Here the question is which of 13 crystals that contain barium has an elastic constant C12 of 87.3 GPa, within 4.0 GPa. To answer it, I calculate the elastic constant C12 with PBEsol in VASP 6.6.1, one crystal at a time.

The table shows the mean nearest-neighbour distance of the candidates, taken from earlier calculations.

```
candidate   structure  mean nearest-neighbour distance (Å)
Ba2ScTaO6      P4/mmm                                2.183
BaLi2Se2       I4/mmm                                2.719
BaIn3      Cu3Au type                                3.473
BaCaTi2O6       Fm-3m                                2.122
BaCaZr2O6      P4/mmm                                2.228
BaHI           P4/nmm                                2.936
BaMgGa3         I-4m2                                2.812
BaMg2As2        P-3m1                                2.822
BaW2O6          P-31m                                2.051
BaNaAs          P-6m2                                3.050
BaZn2P2        I4/mmm                                2.636
BaHfZn2        P4/mmm                                2.962
BaSrHf2O6      P4/mmm                                2.224
```

Within crystals that contain barium, the earlier data show that a larger mean nearest-neighbour distance usually means a lower elastic constant C12. This guides which crystal I look at next. I begin the search with BaMg2As2 and obtain an elastic constant C12 of 27.5 GPa. The result lies below the target. Next I take BaSrHf2O6, with a smaller mean nearest-neighbour distance of 2.224 Å, and obtain 82.8 GPa. A straight line through the last two results puts the target at a mean nearest-neighbour distance of about 2.175 Å. Of the crystals left, Ba2ScTaO6 comes nearest, with 2.183 Å, and it gives 88.7 GPa. That matches the target of 87.3 GPa, and I stop after three runs.